The mean nearest-neighbour distance of NaSc2AuO4 (C2/m) should come to 2.0708 Å, within 0.0005 Å. Runs with PBE in VASP search for the strain along [100] under uniaxial stress that gives it. Runs are possible only at -2.4, -1.6, -0.8 and 0 %.

The first run, at 0 %, gives 2.0773 Å.

Because stretching a crystal usually moves its atoms apart, a value that is too high points to −1.6 % as the next setting. It gives 2.0708 Å. That meets the target: at −1.6 %, the result is 2.0708 Å, after two runs.